# Search among crystals that contain zirconium for a target volume per atom

Calculations with PBE in VASP 6.6.1 are made for one candidate at a time to find which of 15 crystals that contain zirconium has a volume per atom of 10.00 Å³ to within 0.80 Å³. The mean atomic mass is already known for all candidates and is listed as follows.

| candidate | structure | mean atomic mass (u) |
|---|---|---|
| CaZr | P2_13 | 65.7 |
| ZrAl2N3 | P6_3mc | 31.2 |
| ZrPd3Ge2 | P6/mmm | 92.6 |
| ZrH5 | P-4m2 | 16.0 |
| MgZrH4 | R3m | 19.9 |
| Zr2F3 | R-3m | 47.9 |
| ZrTiSi4 | F222 | 41.9 |
| Zr2WGe2 | P-3m1 | 102.3 |
| Zr2Ta3O2 | P-3m1 | 108.2 |
| MgZr2N | R-3m | 55.2 |
| Zr2BN3 | P-3m1 | 39.2 |
| ZrH | P-3m1 | 46.1 |
| ZrTlF3 | cubic perovskite | 70.5 |
| Zr3H | Cmcm | 68.7 |
| ZrF | CsCl type | 55.1 |

In earlier results for crystals that contain zirconium, mean atomic masses and volumes per atom mostly moved in the same direction: a higher mean atomic mass, a larger volume per atom. This trend guides the selection here.

1. First candidate: Zr2Ta3O2. Calculated volume per atom: 15.49 Å³.
2. The value exceeds the target. Next is ZrTlF3, which has a lower mean atomic mass (70.5 u). Result: 17.47 Å³.
3. ZrTlF3 deviates from the expected trend: its value moved away from the target. Mean atomic mass alone does not determine the outcome. Continuing. Since the result is above target, Zr2BN3 is chosen for its lower mean atomic mass of 39.2 u. It gives 10.14 Å³.

This crystal meets the target, and no further candidates need to be checked.